Find the strain along [001] under uniaxial stress at which CaS (rock salt) has a transverse strain of -0.275 %, within 0.030 %. The runs use PBEsol in Quantum ESPRESSO. Runs are possible only at -2, -1, +1 and +2 %.

A first run at -1 % yields 0.145 %. With the value too high and given that a crystal that is stretched in one direction usually shrinks across it, the search moves to +1 %. Result: -0.141 %. The last two runs, joined by a straight line, meet the target at about +1.9 %. At +2 %, the nearest setting, the result is -0.277 %. The result meets the target -0.275 % within the tolerance, so no further run is needed.